### Searching crystals of space group Imm2 for a given density

Here we look for a crystal among 11 crystals of space group Imm2 with a density of 4.805 g/cm³, within 0.300 g/cm³, calculating the density with PET-OMAD-S in UPET 0.3.1 candidate by candidate.

To guide the choice, the mean atomic mass is known for all candidates:

| candidate | mean atomic mass (u) |
|---|---|
| Hf4NbC3N2 | 87 |
| In2AuSb3 | 132 |
| Mg6SiGeSn | 41 |
| Si8GeC | 31 |
| Cu2GeSe3 | 73 |
| SiGe2 | 58 |
| Al2Ga3SbAs4 | 68 |
| W4SiGe5 | 113 |
| Si3Ge5Sn2 | 68 |
| Ga2S3 | 47 |
| MgCd2SeS2 | 65 |

For crystals of space group Imm2, earlier results point to a simple pattern: the mean atomic mass and the density tend to rise together. A higher mean atomic mass mostly means a higher density, and the choice follows from that.

1. A first calculation for Ga2S3 yields a density of 3.679 g/cm³.
2. The value falls short, so the search turns to MgCd2SeS2, whose mean atomic mass is higher at 65 u. Its result is 4.323 g/cm³.
3. A linear estimate from the last two results points to a mean atomic mass of about 78 u. Cu2GeSe3, at 73 u, is the nearest of those left, and its result is 5.717 g/cm³.
4. To bring the value down, a crystal with a lower mean atomic mass is needed. Al2Ga3SbAs4, with a mean atomic mass of 68 u, gives 4.752 g/cm³.

The result falls within the tolerance, so this crystal is the answer and no more candidates need checking.